Calculations with r2SCAN in VASP determine the strain along [100] under uniaxial stress at which the density of Ga2In6Te7S (Amm2) comes to 5.825 g/cm³, within 0.005 g/cm³. The available settings are limited to -2, -1, 0, +1 and +2 %.

The search starts at −1 %, which gives 5.841 g/cm³. So far the value was too high. The next setting, +1 %, lies on the side indicated by the fact that stretching a crystal usually lowers its density. Its result was 5.787 g/cm³. A linear estimate points to roughly −0.4 %, so the next run is at the nearest setting, 0 %. It gives 5.814 g/cm³. Settings −1 % and 0 % are next to each other and their results enclose the target of 5.825 g/cm³. Neither is close enough. The closer of the two is 0 %, at 5.814 g/cm³. On a straight line between them, the target lies near −0.4 %.